We set out to find which pressure gives SrCaTiSnO6 (Pmmm) a volume per atom of 11.78 Å³, within 0.03 Å³, by calculating with PBEsol in VASP 6.6.1. The calculations can only be run at a fixed set of settings, however: 0, 2.5, 5, 7.5 and 10 GPa.

At 5 GPa, the starting point, the result is 12.08 Å³.
At this point the value is too high. It is well established that pressure lowers the volume per atom, so 7.5 GPa is the sensible next step. It gives 11.93 Å³.
Drawing a straight line through the two most recent results puts the target near 10.0 GPa. We run at 10 GPa, the closest setting on offer, and get 11.79 Å³.
This falls within the tolerance of the target, and the search ends after three runs.